Using PBE in VASP, I vary the strain along [11-20] under uniaxial stress until the volume per atom of K2BrCl (R-3m) is 35.25 Å³ to within 0.03 Å³. My runs have to be done at one of -1.5, 0, +1.5 and +3 %.

I started at 0 % and got 35.04 Å³. So far the result is too low. I know that stretching a crystal usually gives it more volume, so the next setting to try was +3 %. It gave 35.45 Å³. The last two runs, joined by a straight line, point to about +1.5 %. The closest I can take is +1.5 %, which gives 35.24 Å³. Good enough: the result is within tolerance, and I made three runs in total.